For NbMoN2 (P6_3/mmc), we look for the strain along [0001] under uniaxial stress at which the mean nearest-neighbour distance comes to 2.182 Å within 0.001 Å. All runs use PBE and are done in VASP. Runs can be done at 0, +0.8, +1.6 and +2.4 %, but not at any setting in between or beyond.

The first run, at +0.8 %, gives 2.186 Å. The value we have is too high, and we know that stretching a crystal usually moves its atoms apart. That points us to 0 %. This run gives 2.182 Å. With 2.182 Å at 0 %, the target of 2.182 Å is met after two runs.